## Worked example: choosing among point defects in crystals that contain germanium by maximum gap near the Fermi level

Using HISS calculations in the unnamed plane-wave code, one crystal at a time, we look among 9 point defects in crystals that contain germanium for a maximum gap near the Fermi level of 5.039 eV, within 0.200 eV.

The distance to the site's neighbours of every candidate is already known from earlier calculations, and the values are collected in the following table.

| candidate | crystal structure | defect | mean distance to neighbours (Å) |
|---|---|---|---|
| ZnGeO3 | Pnma | P-doped, cell of 40 atoms | 2.273 |
| ZnGeAs2 | I-42d | Si-doped, cell of 40 atoms | 2.359 |
| La2MgGeO6 | R-3 | Sb-doped, cell of 70 atoms | 2.057 |
| GeO2 | rutile | 12.5% Se | 1.974 |
| Cu2HgGeS4 | Pmn2_1 | Cd-doped, cell of 32 atoms | 2.537 |
| Ag2HgGeTe3S | Cm | Se-doped, cell of 32 atoms | 2.540 |
| CaTiGeO5 | C2/c | P-doped, cell of 32 atoms | 2.154 |
| ZnGeSb2 | I-42d | Cd-doped, cell of 32 atoms | 2.751 |
| Mg2GeO4 | spinel | Cd-doped, cell of 56 atoms | 2.212 |

Earlier results for point defects in crystals that contain germanium show that distance to the site's neighbours and maximum gap near the Fermi level mostly move in opposite directions, so that a larger distance to the site's neighbours tends to go with a smaller value of maximum gap near the Fermi level. We use this to guide the choice among the candidates.

Beginning with Cd-doped Cu2HgGeS4, we find 1.947 eV. That falls short, so we pick a candidate with a smaller distance to the site's neighbours, namely Sb-doped La2MgGeO6 (2.057 Å), which yields 4.929 eV. This crystal is therefore the one we were looking for.